Calculations with LDA in SIESTA were used to establish at which biaxial strain in the (001) plane the mean nearest-neighbour distance of In3SbAsP (Pm) comes to 2.5915 Å, with a tolerance of 0.0020 Å. The runs are restricted to the settings -2, -1, 0, +1 and +2 %.

Starting at 0 % gave 2.6017 Å.

It is known that stretching a crystal usually moves its atoms apart. Because the current value is too high, -1 % was chosen next, and it yielded 2.5911 Å.

The target of 2.5915 Å is thereby met within the tolerance, and the search was stopped.